## Search of crystals of two elements for a wanted shear modulus

Among 13 crystals of two elements, one with a shear modulus of 95 GPa, within 8 GPa, was to be found. Candidates were calculated one at a time with rev-vdW-DF2 in CP2K 2026.2. For each candidate the mean nearest-neighbour distance was known beforehand from earlier calculations, as shown in the following table.

| candidate | structure | mean nearest-neighbour distance (Å) |
|---|---|---|
| LuAl3 | Cu3Au type | 2.950 |
| RuBi2 | Pnnm | 2.765 |
| Sb2S3 | R-3m | 2.755 |
| NbN | I4_1md | 2.229 |
| RuSb2 | Pnnm | 2.669 |
| GaRu | CsCl type | 2.622 |
| IrPb | NiAs type | 2.815 |
| TiS2 | CdI2 type | 2.423 |
| ScCd | CsCl type | 3.048 |
| RuSi | CsCl type | 2.547 |
| SiC3 | P-4m2 | 1.697 |
| InTe | P6_3/mmc | 2.853 |
| CeO2 | fluorite | 2.366 |

The candidates were chosen with the help of earlier results for crystals of two elements, in which a larger mean nearest-neighbour distance mostly goes together with a lower shear modulus. The search was started with LuAl3, which gave 65 GPa. Too low, so the search moved to a smaller mean nearest-neighbour distance, choosing IrPb at 2.815 Å. It gave 39 GPa. The result for IrPb moved away from the target, against the rule of thumb, so the mean nearest-neighbour distance is not all that counts. The search was continued. To bring the result up, RuSi was taken next, as its mean nearest-neighbour distance of 2.547 Å is smaller. It gave 106 GPa. From a straight line through the last two results, a mean nearest-neighbour distance of about 2.591 Å would be needed. GaRu, with 2.622 Å, is the closest of those left and gave 91 GPa. With this value the target of 95 GPa is reached within the tolerance, and this crystal was taken as the answer after four runs.